Goal: find the biaxial strain in the (001) plane at which the density of GeO2 (rutile) reaches 5.931 g/cm³, within 0.020 g/cm³. We run PBE calculations in VASP. The setup allows runs at -2, -1, 0, +1 and +2 % and at no other settings.

The run at −1 % gives 6.020 g/cm³.

We know that stretching a crystal usually lowers its density. With the value too high, the next setting is 0 %, and it returns 5.937 g/cm³.

The result falls within the tolerance, and the search ends.